Question: at which strain along [100] under uniaxial stress does SiGe2Pb (P-4m2) reach a density of 6.491 g/cm³, to within 0.006 g/cm³? The answer comes from LDA calculations run in CP2K 2026.2. Runs exist for -1.2, 0, +1.2 and +2.4 % and for no other settings.

The first run, at 0 %, gives 6.450 g/cm³.

The value so far is too low. Since stretching a crystal usually lowers its density, the next setting to try is -1.2 %, which gives 6.492 g/cm³.

This lands within the tolerance around the target of 6.491 g/cm³, so no further runs are needed.